### Finding the biaxial strain in the (001) plane that gives NiPd2PtSi4 (Pm) a wanted volume per atom

Question: what biaxial strain in the (001) plane gives NiPd2PtSi4 (Pm) a volume per atom of 13.90 Å³, within 0.02 Å³? Runs at several settings with PBEsol in VASP answer it. The calculations are limited to -1.5, -0.75, 0, +0.75 and +1.5 %, and no other settings are possible.

The first run, at +0.75 %, gives 14.09 Å³. The value so far is too high. Since stretching a crystal usually gives it more volume, the next setting should lie on the side that corrects this, so the next run uses 0 %. It gives 13.99 Å³. From the last two results, a straight line meets the target at roughly -0.68 %. The run at -0.75 %, the closest available, gives 13.89 Å³. The result falls within the tolerance. No further runs are needed.